At what biaxial strain in the (001) plane does the volume per atom of CdTe (zinc blende) reach 34.438 Å³, within 0.060 Å³? This is determined by calculations with Stillinger-Weber in LAMMPS. The runs are restricted to the settings 0, +1, +2 and +3 %. Intermediate values cannot be computed.

The search begins at +2 %, with a result of 35.180 Å³. As stretching a crystal usually gives it more volume, and the present result is too high, the setting +1 % lies on the appropriate side. Its run gives 34.809 Å³.

By a linear estimate from the last two runs, the target lies near 0.0 %. The closest available setting, 0 %, gives 34.430 Å³. The result lies within the tolerance of the target value, so the search is complete after three runs.